Target: a volume per atom of 14.1 Å³ (tolerance 0.1 Å³) for Ba2TiSnO6 (P4/mmm), adjusted through the biaxial strain in the (001) plane. Method: rigid-ion Morse, LAMMPS. Calculations are available only at 0, +1.5, +3 and +4.5 %.

The initial calculation at 0 % yields 13.4 Å³. The result is too low. The side of the next step is fixed by the fact that stretching a crystal usually gives it more volume, and the run at +1.5 % gave 13.7 Å³. The last two results, connected by a straight line, meet the target at about +3.5 %. At +3 %, the closest available setting, the result is 13.9 Å³. A linear estimate based on the last two runs gives about +4.5 %. Of the available settings, +4.5 % is closest. It yields 14.2 Å³. This meets the target within the tolerance, so the search terminates.